To find a defect formation energy of 2.455 eV within 0.040 eV among 9 antimony interstitials, we calculated the candidates one at a time with PBE+D3(BJ) in VASP. Earlier calculations have already provided the maximum shift of a host atom for all candidates. They are:

```
candidate    crystal structure                             defect  max. shift of a host atom (Å)
Sb4Te5Se                  R-3m  Sb interstitial, cell of 31 atoms                          0.375
BiSb3Se6                   R3m  Sb interstitial, cell of 31 atoms                          0.974
BiSb3Te6                    Cm  Sb interstitial, cell of 31 atoms                          0.723
InSbTe3                    R3m  Sb interstitial, cell of 36 atoms                          0.451
ScSb3Te2Se4                R3m  Sb interstitial, cell of 31 atoms                          0.363
Sb2TeSe2                  R-3m  Sb interstitial, cell of 36 atoms                          0.730
Sb4Te5S                     P1  Sb interstitial, cell of 31 atoms                          2.669
Sb2Te3                    Pnma  Sb interstitial, cell of 41 atoms                          0.603
Sb4Te3Se3                 C2/m  Sb interstitial, cell of 31 atoms                          1.214
```

Earlier results for antimony interstitials show that those with a larger maximum shift of a host atom mostly have a lower defect formation energy. This helps decide which candidate to try next. A first calculation for the Sb interstitial in BiSb3Te6 gives a defect formation energy of 1.496 eV. Too low. We move to a smaller maximum shift of a host atom and try the Sb interstitial in ScSb3Te2Se4 (0.363 Å), which gives 2.484 eV. This is the crystal the search was after, found after two runs.